We set out to find which biaxial strain in the (001) plane gives Si3Ge2SnN8 (Pm) a density of 4.451 g/cm³, within 0.008 g/cm³, by calculating with PET-OMAD-S in UPET. Any answer has to come from a short list, since runs are available at 0, +1.2, +2.4 and +3.6 % and nowhere in between.

We begin at 0 %, which yields 4.567 g/cm³. At this point the value is too high. It is well established that stretching a crystal usually lowers its density, so +1.2 % is the sensible next step. It gives 4.494 g/cm³. A linear estimate from the last two runs points to roughly +1.9 %, so the next run is at +2.4 %, the nearest available, giving 4.449 g/cm³. That lies within the tolerance, and no further runs are needed.